We look for a crystal with a density of 2.86 g/cm³, within 0.20 g/cm³, among 16 crystals of three elements. Each candidate is calculated separately with PBE, using VASP. For all candidates, the mean atomic mass is known in advance, as shown below.

| candidate | mean atomic mass (u) |
|---|---|
| Zr2HfS6 (P-31m) | 61.5 |
| YPdCl5 (P4/mmm) | 53.2 |
| Al3Si2N3 (Pmm2) | 22.4 |
| InCd3O (Pmmm) | 93.6 |
| Ti3Te2Se (P4mm) | 79.6 |
| Ti2MoGe6 (Fmmm) | 69.7 |
| Zr2TeSe (Pmmm) | 97.3 |
| BeGaN (P4/nmm) | 30.9 |
| ZrB4C (Amm2) | 24.4 |
| Sr2HfF3 (P6/mmm) | 68.5 |
| HfW2Te2 (I4/mmm) | 160.3 |
| Y2TiB3 (P6/mmm) | 43.0 |
| Rb2HgBr3 (P6/mmm) | 101.9 |
| TaMnN2 (P6mm) | 66.0 |
| Ti3TaSi8 (C222) | 45.8 |
| Sr2SO (P4/mmm) | 55.8 |

Among crystals of three elements, a higher mean atomic mass has mostly gone together with a higher density in earlier results, and the search uses this as a guide.

1. We begin with Sr2SO, for which the calculation gives 3.97 g/cm³.
2. The result lies above the target, so the next choice is Y2TiB3, with a lower mean atomic mass of 43.0 u. This gives 3.99 g/cm³.
3. The calculation for Y2TiB3 did not follow the rule of thumb, as its result lies further from the target. The mean atomic mass is thus only a rough guide, and the search proceeds. As the result exceeds the target, we turn to a crystal with a lower mean atomic mass, namely ZrB4C (24.4 u), which yields 4.61 g/cm³.
4. The result for ZrB4C went in the opposite direction to what the rule of thumb suggests, so the mean atomic mass is not the whole story. We go on with the search. To bring the value down toward the target, we move to a lower mean atomic mass with Al3Si2N3, whose mean atomic mass is 22.4 u. Its result is 2.96 g/cm³.

The result falls within the tolerance, so this crystal is the one sought, found after four runs.